This example shows how to search 11 crystals that contain platinum for a maximum zone-centre phonon frequency without LO shift of 287.52 cm⁻¹, to within 10.00 cm⁻¹, by calculating the maximum zone-centre phonon frequency without LO shift of one candidate at a time with PBEsol in VASP. Before we begin, it helps to look at the volume per atom of each candidate, known from earlier calculations.

| candidate | structure | volume per atom (Å³) |
|---|---|---|
| TaAlPt | half-Heusler | 18.094 |
| PtRuO4 | Cmmm | 10.582 |
| Zr2AgPt | P4/mmm | 18.831 |
| Al5Ni4Pt | P4/mmm | 12.246 |
| MgPt | P2_13 | 15.884 |
| NbPtSi | Pnma | 14.967 |
| AlInPt | half-Heusler | 19.446 |
| InPtSn | half-Heusler | 21.880 |
| GdPtSb | half-Heusler | 23.619 |
| InTlPt | half-Heusler | 22.719 |
| PtRu5 | Pmmn | 13.583 |

Among crystals that contain platinum, a larger volume per atom has mostly gone with a lower maximum zone-centre phonon frequency without LO shift in earlier results, and this helps us decide what to try next.

Our first calculation is for NbPtSi, and it gives 429.97 cm⁻¹. Since the value is too high, we look for a larger volume per atom. Zr2AgPt has 18.831 Å³, and its result is 199.90 cm⁻¹. Using a linear estimate from the last two results, the target should lie at a volume per atom of about 17.359 Å³. The nearest candidate left is TaAlPt, at 18.094 Å³, which gives 291.23 cm⁻¹. That is close enough to the target of 287.52 cm⁻¹, so the search ends with this crystal.